Distance to the site's neighbours of HfSiC2 (P3m1) as a function of share of C replaced by P

For HfSiC2 (P3m1), which share of C replaced by P gives a distance to the site's neighbours of 2.3962 Å, within 0.0020 Å? Each run is a SevenNet-0 calculation in SevenNet 0.13.0. Only the following settings are available: 0, 5.56, 8.33 and 16.67 %.

The search begins at 16.67 %, with a result of 2.4379 Å. The first run used a setting at one end of the range. Its result was too high. Only settings on one side remain. The next run uses 5.56 % and gives 2.3953 Å. This lies within the tolerance. The search ends. Exactly 2.3962 Å lies at roughly 5.79 %, by interpolation between the runs.